The task is to find the share of Se replaced by S at which NbAu3Se4 (P-43m) has a density of 7.16 g/cm³, to within 0.03 g/cm³, using calculations with PET-OMAD-S in UPET. For this task, the runs have been set up at 0, 25, 50 and 75 % and at no other settings.

At 25 %, where we start, the calculation gives 7.37 g/cm³. That is above the target, but one point is not enough to know in which direction to move. A second run at 0 % gives 7.56 g/cm³. The linear estimate based on the last two runs is about 53 %. Since 50 % is the nearest setting we have, we run there and find 7.15 g/cm³. Since the value now falls within the tolerance, no further runs are needed, and the search finishes after three runs.